**Tuning the volume per atom of CoBiO3 (P4mm) through the pressure**

The aim is to find the pressure at which the volume per atom of CoBiO3 (P4mm) reaches 11.2 Å³, within 0.1 Å³. Calculations with PBEsol in GPAW 26.7.0 are used to answer this. Runs can be performed at 0, 5, 10 and 15 GPa, and at no settings in between.

Starting from 10 GPa, the first result is 10.5 Å³.

At this point the result is too low. It is known that pressure lowers the volume per atom. This points the search toward 0 GPa, where the value is 11.2 Å³.

The result lies within the tolerance, and the search is complete after two runs.